**Screening crystals of space group P3m1 that contain oxygen by band gap**

The question here is which of 14 crystals of space group P3m1 that contain oxygen has a band gap of 2.98 eV, within 0.10 eV. The band gap is calculated one candidate at a time with r2SCAN in VASP 6.6.1.

Earlier calculations give the formation energy for every candidate, as shown in the following table.

```
candidate     formation energy (eV/atom)
ZrHfSiO6                         -3.0657
Mg3Zn2CdO6                       -2.1772
ZrHfTiO6                         -3.5452
Mg7CdO8                          -2.6850
LaAgSO                           -1.9551
BaSr2Ti2SnO9                     -3.1475
CaZn5O6                          -1.8372
TiSi2SnO8                        -2.6473
InCdCuO3                         -1.1122
AlAuO2                           -1.5205
ZnCuO2                           -1.0753
ScCdCuO3                         -1.9278
LiAlO2                           -2.7509
MgHg2O3                          -1.0737
```

Among crystals of space group P3m1 that contain oxygen, the band gap has mostly been found to decrease as the formation energy becomes higher in earlier results, so this helped decide which candidate to try next.

The first calculation is for MgHg2O3 and gives 0.00 eV.

Since the result is below the target, a crystal with a lower formation energy is chosen next. This is Mg7CdO8, whose formation energy is -2.6850 eV/atom, and it gives 1.67 eV.

The result lies below the target, so BaSr2Ti2SnO9 is tried next, as its formation energy is lower (-3.1475 eV/atom). It gives 2.93 eV.

This result is close enough to the target of 2.98 eV, so the search ends with this crystal after three runs.